To find the pressure that brings the mean nearest-neighbour distance of LaAlO3 (cubic perovskite) to 2.0279 Å (tolerance 0.0020 Å), we ran a series of MACE-MPA-0 calculations in MACE 0.3.16. Only the settings 0, 3, 6, 9 and 12 GPa are accessible in the present set of runs.

A first calculation at 6 GPa results in 2.0459 Å. At this stage the result was too high. It is known that pressure usually brings the atoms closer together, so 9 GPa was chosen next, giving 2.0368 Å. The linear estimate from the last two runs is about 11.9 GPa. Choosing the nearest setting, 12 GPa, gives 2.0283 Å. This lies within the tolerance, and the search for 2.0279 Å ended after three runs.